Target density for VReMo2S8 (P-6m2) and the biaxial strain in the (0001) plane that yields it

Target: a density of 5.66 g/cm³ for VReMo2S8 (P-6m2), within 0.02 g/cm³. The biaxial strain in the (0001) plane is varied. Runs use PBE+D3(BJ) in the unnamed code. Runs are available only at -2, -1, 0, +1 and +2 %.

First run: 0 %, giving 5.59 g/cm³.
The value is too low, and stretching a crystal usually lowers its density. So -2 % comes next. It gives 5.76 g/cm³.
The last two runs, joined by a straight line, point to about -0.8 %. The closest available setting is -1 %, which gives 5.67 g/cm³.
This is within the tolerance. The search ends.